Target: mean nearest-neighbour distance of FePt (R-3m) equal to 2.6350 Å (tolerance 0.0010 Å). Varied: thickness of a film with (11-20) faces. Method: PET-OMat-S, UPET. The permitted settings are 5.4, 6.7, 8.1 and 9.4 Å. No other values can be requested.

The first run, at 8.1 Å, gives 2.6384 Å. The value is above the target, and the direction of change is not yet known. A second run at 5.4 Å gives 2.6051 Å.

Between 5.4 Å and 8.1 Å lies the target. The intermediate setting 6.7 Å gives 2.6357 Å. The result matches 2.6350 Å within the tolerance. The search ends after three runs.

For reference, the complete list of runs follows, ordered by time of execution.

| thickness (Å) | mean nearest-neighbour distance (Å) |
|---|---|
| 8.1 | 2.6384 |
| 5.4 | 2.6051 |
| 6.7 | 2.6357 |